### Screening crystals that contain oxygen by minimum direct gap

The aim is to find, among 11 crystals that contain oxygen, one with a minimum direct gap of 3.523 eV, give or take 0.090 eV. Candidates are calculated one by one with PBEsol in the unnamed plane-wave code. Here is the formation energy for each candidate, taken from earlier calculations.

| candidate | structure | formation energy (eV/atom) |
|---|---|---|
| LaYO2F2 | R3m | −3.8890 |
| TiWO5 | Pmc2_1 | −2.3946 |
| HfSnO4 | I4_1md | −2.5930 |
| ScAuO2 | R-3m | −2.2621 |
| Hf3GeO8 | P-4m2 | −2.9378 |
| Cs2CuAuO2 | C2/m | −0.9089 |
| ScNbPb2O6 | Amm2 | −2.3502 |
| Ca2ScBiO6 | R-3 | −2.5008 |
| ZrHf2O6 | Immm | −3.4881 |
| Hf2NbGaO8 | I-4 | −2.9705 |
| TaBiO4 | P-4m2 | −2.0384 |

Among crystals that contain oxygen, a higher formation energy has mostly gone with a smaller minimum direct gap in earlier results. That is used here to pick candidates.

First up is LaYO2F2, which gives 4.474 eV.

That is too high, so a crystal with a higher formation energy is next: ZrHf2O6, whose formation energy is −3.4881 eV/atom. It gives 3.505 eV.

That is a match, which ends the search after two runs.